The mean nearest-neighbour distance of 14 crystals that contain bromine is calculated one candidate at a time, with vdW-DF-cx in SIESTA, until one reaches 2.3756 Å within 0.0400 Å.

Each candidate is listed with its known mean atomic mass:

```
candidate	structure	mean atomic mass (u)
CuAuIBr	Pmm2	117
Zn2PBr	R3m	60
KInBrCl	P4mm	67
CaH12Br2O6	P321	15
Rb2TeBr6	Fm-3m	86
CrSBr	Pmmn	55
NbPBr	P-6m2	68
PdBrCl	P3m1	74
MnSnBr2O2	Pmm2	61
Ta4CBr	P4mm	136
AlCuBrN	R3m	46
NiSBr	Pmmn	57
Mg2IBr3	P3m1	69
BaHBr	P4/nmm	73
```

For crystals that contain bromine, earlier results link a higher mean atomic mass to a larger mean nearest-neighbour distance in most cases. The choice follows this rule.

The search starts with BaHBr, which gives 2.8858 Å.

Too high. Next is a crystal with a lower mean atomic mass: CrSBr, at 55 u. It gives 2.4155 Å.

This is within the tolerance, and the search stops at this crystal after two runs.